For GaIn3Te4 (I422), find the biaxial strain in the (001) plane that gives a band gap of 0.28 eV, to within 0.01 eV. You compute each setting with PBE in GPAW 26.7.0. For this task, you pick your runs from 0, +1.5, +3 and +4.5 % and from nothing else.

The first run, at 0 %, gives 0.00 eV. Since the first run sits at an end of the available range and falls short of the target, the search continues on the one side that is left. The next run uses +1.5 % and gives 0.17 eV.

Drawing a straight line through the last two results puts the target near +2.5 %. The run at +3 %, the nearest setting, gives 0.23 eV. A straight line through the two latest points meets the target at roughly +4.2 %. At +4.5 %, the nearest setting, the result is 0.28 eV. That meets the target within the tolerance. The search ends here, after four runs.